### Finding the strain along [0001] under uniaxial stress that gives Ag3AuS2 (R32) a chosen density

Using VASP with LDA, we search for the strain along [0001] under uniaxial stress at which Ag3AuS2 (R32) reaches a density of 7.36 g/cm³, within 0.01 g/cm³. Calculations are available only at the following settings: -0.8, 0, +0.8 and +1.6 %.

A first run at 0 % yields 7.42 g/cm³. The value so far is too high. Since stretching a crystal usually lowers its density, the next setting should lie on the side this indicates, so we try +0.8 %. It gives 7.39 g/cm³. A linear estimate from the last two runs puts the target at about +1.60 %. The nearest setting we can use is +1.6 %, and it gives 7.36 g/cm³. This is within the tolerance of the target, so the search ends here.